# Selection of a crystal from crystals with the rock-salt structure by its Debye temperature

Among 8 crystals with the rock-salt structure, a crystal with a Debye temperature of 324.33 K, within 20.00 K, is sought. Calculations with SevenNet-0 in SevenNet are carried out for one candidate after another. For all candidates, the mean atomic mass is known beforehand. The values are listed below.

```
candidate,mean atomic mass (u)
SmS,91.2
ScN,29.5
ZrN,52.6
PbSe,143.1
MoC,54.0
HfC,95.3
PbTe,167.4
PbS,119.6
```

The choice was guided by earlier results for crystals with the rock-salt structure, in which the Debye temperature is mostly lower where the mean atomic mass is higher. SmS is calculated first. A Debye temperature of 233.26 K is obtained. A crystal with a lower mean atomic mass is required, as the last value is too low. MoC, whose mean atomic mass is 54.0 u, yields 323.08 K. The target of 324.33 K is matched within the tolerance by this crystal, and the search was closed after two runs.